At what pressure does CoRu7 (Im-3m) reach a change in volume per atom of -0.856 %, to within 0.100 %? To find out, we run PBEsol calculations in VASP 6.6.1 at several settings. You can choose from 2.5, 5, 7.5 and 10 GPa. Other settings cannot be run.

Our first setting is 5 GPa, which gives -1.612 %.

That is too low, and one run does not tell us which way to go, so we try 10 GPa next. It gives -3.084 %.

From the last two runs, a linear estimate lands at about 2.4 GPa. The closest setting we have is 2.5 GPa. There the value is -0.826 %.

That is close enough to -0.856 %, and the search ends after three runs.